The question was which of 11 crystals that contain gallium would give a c-axis lattice thermal conductivity at 300 K of 29.5 W/(m K), with a tolerance of 1.0 W/(m K). Candidates were calculated one after the other with PET-OMAD-S in UPET.

The known mean atomic mass of each candidate is given below.

| candidate | mean atomic mass (u) |
|---|---|
| Ga2In4Sb3As3 (P3m1) | 99.1 |
| Ga2O3 (P6_3/mmc) | 37.5 |
| Ga3AsP2 (P3m1) | 57.7 |
| Ga3SbP2 (P3m1) | 65.5 |
| Ga2O3 (R-3c) | 37.5 |
| GaB2Sb3 (P3m1) | 76.1 |
| Ga5Sb4As (R3m) | 91.1 |
| Ga2InP3 (I-4m2) | 57.9 |
| MgGa2GeN4 (I-4) | 36.6 |
| Zn2GaCuS4 (I-42m) | 49.0 |
| Ga3Ru (P4_2/mnm) | 77.6 |

For crystals that contain gallium, earlier results had shown that the mean atomic mass and the c-axis lattice thermal conductivity at 300 K mostly moved in opposite directions, with a higher mean atomic mass giving a lower c-axis lattice thermal conductivity at 300 K. We relied on this when choosing.

1. Ga2In4Sb3As3 was taken first, and its c-axis lattice thermal conductivity at 300 K came out at 6.4 W/(m K).
2. Because the last result was too low, GaB2Sb3, with a lower mean atomic mass of 76.1 u, was calculated next and gave 15.4 W/(m K).
3. With the result too low, we chose Ga3AsP2, whose mean atomic mass of 57.7 u was lower. Its calculation gave 28.9 W/(m K).

This crystal met the requirement, and no further candidates were checked.